### Finding the pressure that gives GaBAsN (P-6m2) a chosen lattice parameter c

Goal: a lattice parameter c of 7.27 Å for GaBAsN (P-6m2), within 0.03 Å, by choosing the pressure. Method: r2SCAN+rVV10, run in VASP 6.6.1. Only the settings 0, 0.5, 1, 1.5 and 2 GPa are open to us.

At 2 GPa, the first run yields 6.97 Å. So far the value is too low. We know that pressure usually shortens the lattice parameters. The search therefore moves to 1.5 GPa. The result is 7.10 Å. Draw a straight line through the last two results. It meets the target near 0.85 GPa. We run the nearest setting, 1 GPa, and get 7.25 Å. So 1 GPa is the answer: it gives 7.25 Å. The search used three runs.

Here is the full list of runs, in the order in which they were made.

| pressure (GPa) | c (Å) |
|---|---|
| 2 | 6.97 |
| 1.5 | 7.10 |
| 1 | 7.25 |